### Screening crystals that contain tellurium by Young's modulus

Which of these 10 crystals that contain tellurium reaches a Young's modulus of 84.3 GPa? A miss of up to 1.0 GPa is allowed. We compute the Young's modulus of one candidate after another, using Stillinger-Weber in LAMMPS 22 Jul 2025. We start from known values. Earlier calculations give the volume per atom listed here for each candidate.

```
candidate          volume per atom (Å³)
Zn8TeSe3S4 (Pm)                  22.157
Zn2CdHgTe4 (Cm)                  30.951
Zn5TeSeS3 (C222)                 22.119
Cd6Te2SeS3 (Pmm2)                28.118
Cd3HgTeSe3 (P3m1)                29.116
Zn4CdTe4Se (Imm2)                28.217
Zn5Te3Se2 (I-4m2)                26.152
Zn2Hg2Te3S (Pmm2)                28.455
Zn3Hg3Te5S (P3m1)                29.146
Zn2Cd3TeSeS3 (P1)                24.898
```

Among crystals that contain tellurium, a larger volume per atom mostly goes with a lower Young's modulus. We use this to choose the next candidate.

The first candidate is Zn2CdHgTe4. Its Young's modulus comes out at 49.7 GPa.

A smaller volume per atom should bring the value up. So we try Zn2Cd3TeSeS3, at 24.898 Å³. The result is 84.3 GPa.

The search ends here. This crystal is the one.